**Searching crystals that contain gallium for a chosen minimum direct gap**

We had 16 crystals that contain gallium and wanted one with a minimum direct gap of 0.616 eV, give or take 0.100 eV. Each candidate took its own rSCAN calculation in VASP 6.6.1, one after the other.

The table below gave the formation energy for every candidate, taken from earlier calculations.

```
candidate           formation energy (eV/atom)
Ga3In2Sb3N8 (Pm)                        0.0524
AlGaCu2Se4 (I-4)                       -0.6704
GaInN2 (P-4m2)                         -0.3472
Al3Ga3In2N8 (Pm)                       -0.8486
Al3GaP4 (P-43m)                        -0.7033
BaZrGa2O6 (P4/mmm)                     -2.5099
Li2AlGaO4 (Pmn2_1)                     -2.6325
GaInBi2O6 (P-6m2)                      -1.5726
Sc2GaInO6 (P-6m2)                      -2.8529
GaAs (zinc blende)                     -0.4599
AlGaAg2O4 (C2/m)                       -1.7421
ScGaIn2N4 (Pm)                         -0.6626
Al3GaAs2P2 (R3m)                       -0.6450
AlGaIn2N4 (Pm)                         -0.5549
Al3Ga2As3P2 (R3m)                      -0.5968
Ga4SbAs3 (P-43m)                       -0.3736
```

The choice was guided by earlier results for crystals that contain gallium, where those with a higher formation energy mostly had a smaller minimum direct gap.

1. Our first calculation was for AlGaIn2N4 and gave a minimum direct gap of 1.068 eV.
2. The value was too high. Next came GaInN2, a crystal with a higher formation energy (-0.3472 eV/atom), and it gave 0.676 eV.

That result met the target, and we were done after two runs.